Using WC in FLEUR, we look for the share of Ni replaced by Co at which GdNi5 (P6/mmm) has a net spin moment per atom of 2.16 μB, give or take 0.05 μB. Before these calculations, all structures were relaxed with PBEsol. The workflow supports runs at 0, 20, 60, 80 and 100 % and at no other settings.

The starting point is 60 %, with a result of 1.96 μB. That is too low, and one run does not tell us which way to go, so we try a second run at 20 %. It gives 1.60 μB. The linear estimate from the last two runs is about 82 %. The nearest setting we can use is 80 %, and it gives 2.13 μB. This is close enough to the target of 2.16 μB, and the search ends after three runs.